# Setting the mean nearest-neighbour distance of TiAl4Mo (Amm2) by means of the biaxial strain in the (010) plane

The question here is at which biaxial strain in the (010) plane the mean nearest-neighbour distance of TiAl4Mo (Amm2) reaches 2.674 Å, within 0.001 Å. I answered it with PBEsol calculations in GPAW. Only a fixed set of settings could be run, namely -2, -1, 0, +1 and +2 %.

A first run at +1 % resulted in 2.668 Å.

The last result was too low, and because stretching a crystal usually moves its atoms apart, the following run used +2 %. It returned 2.674 Å.

This falls within the tolerance, and the search was complete.